## Solution: picking one of the crystals of space group P31m that contain phosphorus with a set transverse speed of sound

From 11 crystals of space group P31m that contain phosphorus, find one with a transverse speed of sound of 2.61 km/s, to within 0.08 km/s. Candidates are calculated singly with PBE in VASP.

From earlier calculations, the candidates have the volumes per atom shown in the table.

| candidate | volume per atom (Å³) |
|---|---|
| B6As2PN3 | 9.53 |
| Al6As3PN2 | 17.91 |
| Ga6PN5 | 13.03 |
| Al2Ga3InP3N3 | 16.31 |
| Al3Ga3Sb3AsP2 | 25.59 |
| GaIn5P6 | 25.42 |
| B6Sb3AsP2 | 15.35 |
| Al5InP6 | 21.66 |
| B6Sb3As2P | 15.75 |
| In6SbAs2P3 | 29.05 |
| Al3In3SbAs3P2 | 26.35 |

Guide for the choice: in earlier results for crystals of space group P31m that contain phosphorus, the transverse speed of sound is mostly lower where the volume per atom is larger.

Candidate one, Al6As3PN2, has a transverse speed of sound of 3.77 km/s. That is too high, so a crystal with a larger volume per atom comes next: GaIn5P6, with a volume per atom of 25.42 Å³. It gives 2.72 km/s. A straight line through the last two results puts the target at a volume per atom of about 26.21 Å³. Of the crystals left, Al3In3SbAs3P2 comes nearest (26.35 Å³) and gives 2.66 km/s. The search therefore ends here, after three runs, with the crystal that reaches 2.61 km/s.